The target is a volume per atom of 27.4 Å³ for GeTe (R3m), with a tolerance of 0.1 Å³. The setting to be varied is the biaxial strain in the (0001) plane. All runs use PBE in GPAW. Only the settings -2, -1, 0, +1 and +2 % can be computed. Values between them are not available.

The first run, at 0 %, gives 27.9 Å³. So far the result is too high. It is known that stretching a crystal usually gives it more volume. The search therefore moves to −1 %. The value there is 27.6 Å³. On a linear estimate, the target lies at about −1.7 %. The nearest setting we can use is −2 %. There the value is 27.4 Å³. The result is close enough to 27.4 Å³. The search is complete after three runs.

The table below lists all runs described above, in the order in which they were made.

| strain (%) | volume per atom (Å³) |
|---|---|
| 0 | 27.9 |
| −1 | 27.6 |
| −2 | 27.4 |